The question is which of 9 films that contain selenium has an electron affinity of 3.939 eV, within 0.030 eV. We calculate the electron affinity for one candidate at a time, with PBE in CP2K 2026.2. The crystal structures had been relaxed with r2SCAN before these calculations. Previous calculations provide the band gap of all candidates, and we summarise them in the table that follows.

```
candidate          crystal structure    film  band gap (eV)
InAgSe2(110)                   I-42d   6.4 Å          1.450
Hg3Te2Se(100)                  I-4m2   6.8 Å          0.608
MgSe(110)                zinc blende   4.2 Å          3.120
ZnPbSeS(10-10)                P6_3mc  10.2 Å          1.202
Rb2Se(110)              antifluorite  23.0 Å          1.546
CdPbSeS(11-20)                  P3m1   8.1 Å          1.451
Ge2SnTe2Se(11-20)               P3m1   4.2 Å          0.902
MgZnSe2(11-20)                  P3m1  10.4 Å          2.291
HgSe(11-20)                 wurtzite   6.6 Å          1.162
```

To guide the choice, we rely on a trend seen in earlier results for films that contain selenium: where the band gap is larger, the electron affinity is mostly smaller.

1. We begin with ZnPbSeS(10-10). Result: 3.985 eV.
2. We are above the target and go to a larger band gap: the calculation for InAgSe2(110), with a band gap of 1.450 eV, yields 4.222 eV.
3. InAgSe2(110) does not follow the rule of thumb: its result lies further from the target. This shows that the band gap is not all that matters. The search continues. Since we are above the target, we move to a larger band gap. CdPbSeS(11-20), at 1.451 eV, gives 3.923 eV.

That meets the target of 3.939 eV, so the search stops with this crystal.